Question: at which strain along [11-20] under uniaxial stress does the volume per atom of Ca2IN (R-3m) reach 21.239 Å³, within 0.020 Å³? We answer this with PBEsol+D3(BJ) calculations in SIESTA. The list of possible settings is fixed: -3, -2, -1 and 0 %. Runs at other settings are not possible.

At −2 %, the first calculation gives 20.999 Å³.

The search stands at a value that is too low. It is known that stretching a crystal usually gives it more volume. Following that, the next setting is −1 %. It gives 21.118 Å³.

A straight line through the last two runs reaches the target at about 0.0 %. The nearest available setting is 0 %, which gives 21.234 Å³.

This value is close enough to the target of 21.239 Å³. The search took three runs.